For ZrO2 (P4_2/nmc), the strain along [110] under uniaxial stress giving a band gap of 3.82 eV, with a tolerance of 0.02 eV, was searched for. The calculations were carried out at the LDA level using CP2K. Only the settings 0, +1, +2 and +3 % can be used for the runs.

The starting point was 0 %, for which 3.95 eV was found. A value above the target was obtained in the first run, which used a setting at one end of the range. The search is therefore continued on the one remaining side, with +2 %. The result is 3.76 eV.

According to a straight line through the last two runs, the target lies at about +1.4 %. The closest setting available, +1 %, gave 3.86 eV. No setting reaches the target within the tolerance. The target of 3.82 eV lies between the results for the neighbouring settings +1 % and +2 %, but neither result is close enough. The closest is obtained with +1 %, at 3.86 eV. A straight line between the two results reaches the target at about +1.4 %.